## Finding the pressure that gives Ga2TeSe (P-6m2) a chosen volume per atom

At which pressure does the volume per atom of Ga2TeSe (P-6m2) reach 24.5 Å³, within 0.1 Å³? Calculations with PBE+D3(BJ) in VASP answer this. Calculations are available only at the following settings: 0, 1, 2, 3 and 4 GPa.

Our starting point is 0 GPa, which gives 27.0 Å³. The value so far is too high. Since pressure lowers the volume per atom, the next setting should lie on the side this indicates, so we try 1 GPa. It gives 26.2 Å³. From a straight line through the two most recent results, the target lies at about 3.1 GPa. So the next run is at 3 GPa, the nearest available setting. It gives 25.0 Å³. Taking the last two runs and joining them with a straight line, we expect the target at roughly 3.8 GPa. The closest available setting, 4 GPa, gives 24.5 Å³. The search therefore ends after four runs, since the result is within the tolerance.